The question is at which pressure the volume per atom of NiSi2 (fluorite) reaches 13.272 Å³, within 0.030 Å³. This is answered by calculations with PBE in CP2K 2026.2. Only a fixed set of settings can be used for the runs, namely 0, 2, 4, 6 and 8 GPa.

The initial run was done at 0 GPa and yields 13.476 Å³.

The value so far is too high. Since pressure lowers the volume per atom, the next run uses 2 GPa, which gives 13.289 Å³. This falls within the tolerance, so the search is complete after two runs.